To find at which biaxial strain in the (001) plane the density of BaSrHf2O6 (P4/mmm) comes to 7.581 g/cm³, within 0.010 g/cm³, we ran calculations with PBE in GPAW. Runs are possible at -0.8, 0, +0.8 and +1.6 % and at no other setting.

A first run at -0.8 % gives 7.776 g/cm³.

So far the result is too high. It is known that stretching a crystal usually lowers its density, and this points to +0.8 % as the next setting. That run gives 7.587 g/cm³.

That result is close enough to 7.581 g/cm³, and the search stops.